At which biaxial strain in the (001) plane the strain normal to the plane of Al2Ni3Ag3 (Pmm2) comes to −1.3 %, within 0.2 %, is settled here by calculations with PBE in VASP. Only the settings -2, -1, +1 and +2 % were available for the runs.

With −1 % as the first setting, the result is 1.2 %.

It is known that a crystal that is stretched in a plane usually gets thinner across it. With the present value too high, the next run therefore uses +2 %, which yields −2.3 %.

Linear estimation from the last two runs gives about +1.1 %. Of the available settings, +1 % lies nearest, and it yields −1.2 %.

This is within the tolerance, so the search ends here.